Longitudinal speed of sound as the selection criterion among crystals that contain beryllium

Which of 11 crystals that contain beryllium has a longitudinal speed of sound of 5.681 km/s, within 0.100 km/s? To answer this, SevenNet-l3i5 calculations in SevenNet were run for one candidate at a time.

The table below gives the known mean atomic mass of every candidate.

| candidate | mean atomic mass (u) |
|---|---|
| Be2Cd3Te5 (R3m) | 99.3 |
| ZnBe2CdTeSe3 (Pmm2) | 70.0 |
| Na2BeO2 (I4/mmm) | 17.4 |
| LiBeCuIr (F-43m) | 67.9 |
| La2YScBe4O10 (P1) | 33.8 |
| MgBePb2As4 (I-4) | 93.4 |
| MgBeGe2As4 (I-4) | 59.8 |
| LaScBe2O5 (Cc) | 31.3 |
| MgBeSi2As4 (I-4) | 48.6 |
| KBe2BCl2O3 (R32) | 20.8 |
| Be2Hg2SeS3 (P3m1) | 74.3 |

The choice of candidates followed a trend seen in earlier results for crystals that contain beryllium: where the mean atomic mass was higher, the longitudinal speed of sound was mostly lower. The search began with Na2BeO2, which gave 5.951 km/s. The result lay above the target. The next candidate, KBe2BCl2O3, had a higher mean atomic mass (20.8 u) and gave 6.553 km/s. The rule of thumb failed for KBe2BCl2O3, whose result lay further from the target. The mean atomic mass was therefore not the whole story, and the search proceeded. Since the value exceeded the target, MgBeSi2As4 was chosen for its higher mean atomic mass of 48.6 u. Its result was 5.110 km/s. Linear estimate of the mean atomic mass at the target: about 37.6 u. Nearest remaining candidate: La2YScBe4O10 (33.8 u). Result: 5.740 km/s. The match was found here, after four runs.